Question: what thickness of a hydrogen-capped film with (110) faces gives SiGe (zinc blende) a minimum direct gap of 0.83 eV, within 0.03 eV? The runs below use LDA as implemented in GPAW. The geometries come from an earlier relaxation with PBEsol. Available settings: 5.9, 9.8, 13.8 and 17.7 Å. Calculations at other settings are not possible.

Starting at 5.9 Å, I get 1.43 eV.
My first run used the setting at one end of the range, and its result came out too high. That leaves only settings on one side, so I ran 9.8 Å next, which gives 0.98 eV.
That moved toward the target without reaching it. The next run is further on, at 13.8 Å, and gives 0.82 eV.
This result lies within the tolerance of the target, and I stop after three runs.